This section looks at the basal-plane product of resistivity and mean free path of FeNiPt2 (P4/mmm). We look for the pressure where it equals 7.96 ×10⁻¹⁶ Ω m², within 0.01 ×10⁻¹⁶ Ω m². All runs use PBE in VASP. The runs are limited to 0, 1.5, 3 and 4.5 GPa.

The first result, at 0 GPa, is 8.15 ×10⁻¹⁶ Ω m².

The search started at one end of the range, and the result was too high. That leaves only the settings on one side. I chose 1.5 GPa for the next run. The result was 8.05 ×10⁻¹⁶ Ω m².

We draw a straight line through the last two results. It meets the target at about 2.9 GPa. So we run at 3 GPa, the closest available setting, and get 7.96 ×10⁻¹⁶ Ω m².

This is within the tolerance of the target, so the search ends.